We asked at which biaxial strain in the (001) plane the volume per atom of RbMg4ScAs4 (P2/m) reaches 24.9 Å³, to within 0.1 Å³, and answered this with PET-OMat-S calculations in UPET 0.3.1. Runs could be performed only at 0, +1, +2 and +3 %.

Starting at 0 %, we obtain 24.3 Å³.

At this point the value is too low. It is known that stretching a crystal usually gives it more volume. Following this, we chose +2 %, which gives 24.9 Å³.

This is within the tolerance of the target, and the search ends here.